Share of Sr replaced by Ba needed for a chosen volume per atom in SrZrO3 (Pnma)

Question: at which share of Sr replaced by Ba does the volume per atom of SrZrO3 (Pnma) reach 14.2 Å³, within 0.1 Å³? We answer this with PBE calculations in VASP. The list of possible settings is fixed: 0, 25, 50, 75 and 100 %. Runs at other settings are not possible.

Starting point: 25 %. This gives 14.4 Å³.

The value is above the target. To find the direction, a second run is made at 0 %. The result is 14.2 Å³.

That is close enough to 14.2 Å³. We stop after two runs.